Finding the strain along [100] under uniaxial stress at which In4PIO4 (C2/m) reaches a target mean nearest-neighbour distance

For In4PIO4 (C2/m), we look for the strain along [100] under uniaxial stress that brings the mean nearest-neighbour distance to 2.274 Å, within 0.001 Å. The runs are done with PET-OMAD-S in UPET. Runs can only be done at 0, +1, +2 and +3 %. Nothing in between is available.

A first run at +3 % gives a value of 2.278 Å. We know that stretching a crystal usually moves its atoms apart. With the value so far too high, the next setting to try is +2 %. It gives 2.273 Å. This lies within the tolerance, and the search ends. Interpolation puts the setting for exactly 2.274 Å at roughly +2.20 %.